Which of 10 crystals of space group I-42m has a band gap of 1.3 eV, within 0.2 eV? We calculate the band gap for one candidate at a time with PBE0 in VASP. The crystal structures were relaxed with r2SCAN before these calculations.

Each candidate's mean atomic mass is already known. It is listed below.

| candidate | mean atomic mass (u) |
|---|---|
| CdCu2GeSe4 | 79 |
| Zr3HfO8 | 48 |
| Zr2HfTiO8 | 45 |
| Li2GaInS4 | 41 |
| ZnCu2GeTe4 | 97 |
| CdCu2SnSe4 | 84 |
| CdCu2SiSe4 | 73 |
| CaTi2PbO6 | 44 |
| TiAl2PbO6 | 41 |
| Zr3SnO8 | 43 |

The choice follows a trend seen in earlier results for crystals of space group I-42m. When the mean atomic mass is higher, the band gap is mostly smaller.

The first candidate is CaTi2PbO6. Its band gap comes out as 3.8 eV. Too high. We pick a candidate with a higher mean atomic mass, CdCu2SiSe4 (73 u). The result is 2.2 eV. A linear estimate from the last two results gives a mean atomic mass of about 89 u. The closest remaining candidate is CdCu2SnSe4, at 84 u. The result is 1.2 eV. This crystal is the match. The search took three runs.